This part of the data set asks at which number of layers the minimum direct gap of ZrHfSe4 (C2/m) reaches 0.271 eV, within 0.009 eV. The answer comes from calculations with PBE+D3(BJ) in GPAW. Calculations exist at 1, 2, 3 and 4 layers. Settings in between were not run.

A first run is made at 2 layers. It gives 0.313 eV. The value is above the target, and a single run does not show the direction to take. A second run at 3 layers gives 0.267 eV. This meets the target of 0.271 eV within the tolerance. The search took two runs in total.